For ZnCdSeS (R3m), the question was at which thickness of a film with (11-20) faces its band gap would equal 2.17 eV, to within 0.03 eV. Runs with r2SCAN in VASP 6.6.1 were made to answer it. Runs could be performed only at 4, 6, 8 and 10 Å.

Starting at 10 Å, the first result was 1.97 eV. Since the first run was at the limit of the range and gave too low a value, every remaining candidate lay on one side of it. The following run used 8 Å and returned 2.15 eV. The search was complete after two runs, with 2.15 eV at 8 Å meeting the target of 2.17 eV.